Tuning the density of AlGa2In2N5 (Imm2) through the biaxial strain in the (001) plane

Which biaxial strain in the (001) plane gives AlGa2In2N5 (Imm2) a density of 5.977 g/cm³? A result within 0.007 g/cm³ counts as a hit. Runs are made with MACE-MPA-0 in MACE. Only a fixed set of settings is available. These are -1, 0, +1 and +2 %.

The first setting tried is −1 %. It yields 6.025 g/cm³. The last result was too high. The next step follows from the fact that stretching a crystal usually lowers its density. We therefore try +1 %. The run gives 5.924 g/cm³. Draw a straight line through the last two results. It meets the target near 0.0 %. The closest setting we can use is 0 %, which gives 5.973 g/cm³. This result matches 5.977 g/cm³ within the tolerance. So the search is complete.